This problem asks for the share of Te replaced by S that brings the density of In2Te3 (Imm2) to 4.5 g/cm³, within 0.1 g/cm³. Each run is a PBE calculation in the unnamed plane-wave code. The settings for which runs can be made are limited to 0, 33.3, 66.7 and 100 %. Values between or beyond these cannot be calculated.

Starting at 33.3 %, the calculation gives 4.9 g/cm³. The result lies above the target, and one run alone does not indicate the direction of change. A second run at 0 % gives 5.3 g/cm³. The straight line through the two most recent results meets the target at roughly 67 %. At 66.7 %, the nearest setting available, the result is 4.5 g/cm³. This lies within the tolerance of the target value, and no further runs are needed.